Which crystal should we pick? The candidates are 11 crystals that contain aluminium. The goal is a band gap of 1.3 eV, within 0.2 eV. We compute the band gap of each candidate separately, with r2SCAN in the unnamed code.

The mean atomic mass needs no new calculation. Here are the known values for all candidates.

| candidate | mean atomic mass (u) |
|---|---|
| AlH3 (R-3c) | 8 |
| Ga3AlN4 (Pm) | 37 |
| Al3Cu (P4/mmm) | 36 |
| V2AlC (P6_3/mmc) | 35 |
| MgAl2C2 (P-3m1) | 20 |
| AlB2N3 (I-4m2) | 15 |
| Al2Pt (I4/mcm) | 83 |
| ScAl7N8 (P3m1) | 22 |
| AlAs2 (fluorite) | 59 |
| AlN (zinc blende) | 20 |
| CdAl2O4 (spinel) | 33 |

Here a rule from crystals that contain aluminium helps. As the mean atomic mass goes up, the band gap mostly goes down in these crystals. We choose accordingly.

1. We begin with ScAl7N8. Its calculated band gap is 4.7 eV.
2. Since the value exceeds the target, the next candidate should have a higher mean atomic mass. This is AlAs2, at 59 u, which yields 0.0 eV.
3. Since the value is too low, a crystal with a lower mean atomic mass is chosen next. This is Ga3AlN4, with 37 u, and it gives 2.9 eV.

So far, nothing fits. Our rule, applied to the results, narrows the mean atomic mass to the range from 37 u to 59 u. We have no untried crystal in that range. The best we found was AlAs2, at 0.0 eV.